Wanted is the biaxial strain in the (001) plane at which the volume per atom of TiNiSi2 (P4/mmm) comes to 12.703 Å³, give or take 0.040 Å³. The answer comes from calculations with PBEsol in GPAW 26.7.0. Results can be obtained at -3, -1.5, 0, +1.5 and +3 % only.

At -1.5 %, the first calculation gives 12.263 Å³. So far the value is too low. It is known that stretching a crystal usually gives it more volume. This points to 0 % as the next setting. The result is 12.479 Å³.

A straight line through the last two runs reaches the target near +1.6 %. The nearest available setting is +1.5 %, which gives 12.690 Å³. The result is close enough to the target. No further runs are needed.